### Which pressure gives SnBr4 (P2_1/c) the lattice parameter a we want

Using r2SCAN+D3(BJ) in VASP, we look for the pressure at which SnBr4 (P2_1/c) reaches a lattice parameter a of 9.4320 Å, allowing 0.0300 Å either way. Runs can only be done at the following settings: 0, 2, 4 and 6 GPa.

The first result, at 0 GPa, is 10.2917 Å. The value so far is too high. Since pressure usually shortens the lattice parameters, the next setting to try is 2 GPa, and it gives 9.7647 Å. The last two runs, joined by a straight line, point to about 3.3 GPa. So we take 4 GPa, the closest available setting, which gives 9.5133 Å. We are closer but not yet there, so the next run goes further, to 6 GPa. It gives 9.3393 Å. No setting hits the target here. 4 GPa and 6 GPa sit next to each other and their results bracket 9.4320 Å, yet both miss the tolerance. The nearest one is 4 GPa, at 9.5133 Å, and interpolating linearly between them puts the target at roughly 4.9 GPa.